This report covers a search for the pressure that gives WSnO5 (Pmn2_1) a density of 6.746 g/cm³ within 0.020 g/cm³, based on PBEsol calculations in VASP. The available settings are limited to 0, 3, 6 and 9 GPa, and no runs are possible in between.

The first run, at 0 GPa, gives 6.446 g/cm³. The result so far is too low, and pressure raises the density. On that basis the search continues with 6 GPa, which returns 6.661 g/cm³. The last two runs, joined by a straight line, point to roughly 8.4 GPa. Run at 9 GPa: 6.758 g/cm³. The search ends here, since the result is close enough to the target. Total: three runs.